Question: at which pressure does the lattice parameter c of ZnGa2Ni (P-3m1) reach 4.7926 Å, within 0.0020 Å? Calculations with AM05 in VASP are used to answer it. Runs are available only at 0, 2, 4 and 6 GPa.

Starting at 0 GPa yields 4.8237 Å.

Current result: too high. It is known that pressure usually shortens the lattice parameters. That points to 4 GPa, which gives 4.7928 Å. That is within tolerance of the target, so the search stops here.